# Searching films with (100) faces for a target ionisation energy

Calculations with PBEsol in VASP, performed for one candidate at a time, were used to find which of 10 films with (100) faces has an ionisation energy of 5.085 eV, within 0.100 eV. Structural relaxation had been carried out beforehand with PBE. The band gap of each candidate, known from earlier calculations, is listed in the following table.

| candidate | crystal structure | film | band gap (eV) |
|---|---|---|---|
| SiGeO4(100) | Cmmm | 6.1 Å | 2.911 |
| AlGa2SbAs2(100) | I-4m2 | 8.4 Å | 0.753 |
| ZrGeO4(100) | Cmmm | 6.6 Å | 1.595 |
| TiBrCl(100) | P4/nmm | 11.5 Å | 0.386 |
| Si3Ge2Sn(100) | Imm2 | 8.1 Å, H-capped | 0.805 |
| RbCuTe(100) | P4/nmm | 9.4 Å | 0.641 |
| Ta2O5(100) | Cmmm | 3.9 Å | 2.902 |
| LiSiNO(100) | Pca2_1 | 5.2 Å | 3.426 |
| ZrO2(100) | P4_2/nmc | 9.0 Å | 2.855 |
| Al3B2P5(100) | Imm2 | 3.6 Å | 1.403 |

For films with (100) faces, earlier results indicate that the ionisation energy is mostly higher where the band gap is larger. This served as a guide in the search.

With LiSiNO(100) as the first candidate, the ionisation energy is 5.888 eV. Being too high, the value calls for a smaller band gap. For ZrO2(100), with 2.855 eV, the result is 5.127 eV. Accordingly, this is the crystal being sought, found after two runs.